Our goal here is a volume per atom of 13.330 Å³ for NiAs (NiAs type), within 0.040 Å³. We vary the pressure and calculate each setting with PBEsol in Quantum ESPRESSO 7.5. Here the calculations cover 0, 2.5, 5, 7.5 and 10 GPa and no other settings.

Our first try is at 0 GPa, and it comes out at 13.945 Å³. Right now we are too high. Here the physics helps: pressure lowers the volume per atom. That points us to 2.5 GPa, which gives 13.733 Å³. The linear estimate from the last two runs puts the target at about 7.3 GPa. So we go to 7.5 GPa, the nearest setting we have, which gives 13.356 Å³. This one lands close enough to 13.330 Å³, inside the tolerance, and the search ends.